Finding a given minimum optical phonon frequency among crystals of two elements

The minimum optical phonon frequency of 13 crystals of two elements is calculated one by one with RPBE (GPAW) until one reaches 174 cm⁻¹ within 7 cm⁻¹. From earlier calculations, mean nearest-neighbour distance is already available for each candidate:

```
candidate     structure  mean nearest-neighbour distance (Å)
SiC              P6_3mc                                 1.91
PbF2           fluorite                                 2.63
MgF2           fluorite                                 2.19
NiSi2          fluorite                                 2.38
Pd3Sn        Cu3Au type                                 2.88
GaN            wurtzite                                 2.00
AuPd3        Cu3Au type                                 2.86
Al3Co            P4/mmm                                 2.57
RuAs2              Pnnm                                 2.48
CdF2           fluorite                                 2.40
SiC            wurtzite                                 1.91
Al2Pt      antifluorite                                 2.59
WGe2             I4/mmm                                 2.72
```

Previous results for crystals of two elements: larger mean nearest-neighbour distance, mostly lower minimum optical phonon frequency. Used to order the candidates.

1. First candidate: AuPd3. Minimum optical phonon frequency: 111 cm⁻¹.
2. This is too low, so the next candidate has a smaller mean nearest-neighbour distance: Al3Co, with 2.57 Å. It gives 92 cm⁻¹.
3. Al3Co moved the result away from the target, against the rule of thumb. Mean nearest-neighbour distance does not decide alone. Search continues. To bring the result up, MgF2 is calculated next, with a smaller mean nearest-neighbour distance of 2.19 Å. It gives 211 cm⁻¹.
4. From the last two results, linearly, target at mean nearest-neighbour distance ≈ 2.31 Å. NiSi2 comes closest with 2.38 Å and gives 292 cm⁻¹.
5. Against the heuristic: NiSi2 is further from the target. Mean nearest-neighbour distance is not all that counts. Continuing. Since the value lies above the target, I choose a crystal with a larger mean nearest-neighbour distance. This is RuAs2 (2.48 Å), which gives 124 cm⁻¹.
6. A line through the last two points gives mean nearest-neighbour distance near 2.45 Å. CdF2, at 2.40 Å, is nearest. Result 173 cm⁻¹.

Accepted as the crystal looked for. Total: six runs.